Search for the pressure that gives Ni2SiGe (Heusler) a target Fermi velocity

The pressure is to be found at which Ni2SiGe (Heusler) has a Fermi velocity of 6.66 ×10⁵ m/s, within 0.02 ×10⁵ m/s. Calculations are done with PBEsol in VASP. Runs are restricted to the settings 0, 4, 8 and 12 GPa.

At 0 GPa, the first result is 6.35 ×10⁵ m/s. An extreme setting was used first and produced a result below the target. Only one side of the range is left to search. 8 GPa gave 6.58 ×10⁵ m/s. A straight line through the two latest results meets the target at about 10.8 GPa. The setting 12 GPa is taken as nearest and gives 6.67 ×10⁵ m/s. The target is reached within the tolerance, and the search is stopped.